## Strain along [001] under uniaxial stress required for a given volume per atom of YSc2InN4 (I-4m2)

The aim is to find the strain along [001] under uniaxial stress at which the volume per atom of YSc2InN4 (I-4m2) reaches 12.19 Å³, within 0.01 Å³. This is determined with PBEsol calculations in VASP 6.6.1. Runs are available at -3, -2, -1 and 0 % and at no intermediate or further settings.

At 0 %, the first calculation gives 12.37 Å³. It is known that stretching a crystal usually gives it more volume. With the current value too high, this points to -2 % as the next setting. The run gave 12.26 Å³. Drawing a straight line through the last two points puts the target near -3.3 %. The run at -3 %, the nearest available setting, gives 12.20 Å³. This meets the target within the tolerance. The search stops here, with three runs made in total.